# Which of the crystals that contain tantalum has the density of states at the Fermi level we want

I used r2SCAN in VASP to find which of 13 crystals that contain tantalum reaches a density of states at the Fermi level of 0.20 states/eV per atom. The tolerance was 0.03 states/eV per atom, and each run covered one candidate. The structures were not relaxed with the method used here. That step was done with PBEsol.

This table lists the known mean atomic mass of every candidate.

| candidate | structure | mean atomic mass (u) |
|---|---|---|
| TaSi2 | Fddd | 79.04 |
| TaNbC2 | P-6m2 | 74.47 |
| Ta3Pt3SiGe2 | P-6 | 144.60 |
| Ca2TiTaO6 | Fm-3m | 40.50 |
| HfTaNi2 | P4/mmm | 119.21 |
| TaMoCN | Cm | 75.73 |
| TiTaPb2O6 | Fm-3m | 73.92 |
| Ta3Ni3SiGe2 | P-6 | 99.14 |
| Sr2TiTaO6 | Fm-3m | 50.01 |
| Ta3Ir3SiGe2 | P-6 | 143.65 |
| TaWCN | Cm | 97.70 |
| Ta3Co3SiGe2 | P-6 | 99.22 |
| TaNbCN | Cm | 74.97 |

Earlier results tell us something about crystals that contain tantalum. When the mean atomic mass is higher, the density of states at the Fermi level is mostly higher too. I relied on that.

The first candidate is Ta3Ni3SiGe2. Its density of states at the Fermi level comes out as 0.73 states/eV per atom.

The result is above the target. I moved to a crystal with a lower mean atomic mass, Ca2TiTaO6 with 40.50 u. It comes out at 0.21 states/eV per atom.

That matches the target of 0.20 states/eV per atom. The search ends with this crystal, after two runs.